At which biaxial strain in the (0001) plane does the minimum direct gap of Ga3InSe2S2 (P3m1) come to 0.7 eV, within 0.1 eV? We answer this with r2SCAN+D4 calculations in VASP. All calculations start from structures relaxed with PBE+D3(BJ). The workflow supports runs at 0, +1, +2 and +3 % and at no other settings.

To begin with, we calculate at +1 % and get 1.2 eV. We are above the target but do not yet know which way to go, so we also run at +3 %. That gives 0.7 eV. This meets the target of 0.7 eV within the tolerance, so no further runs are needed.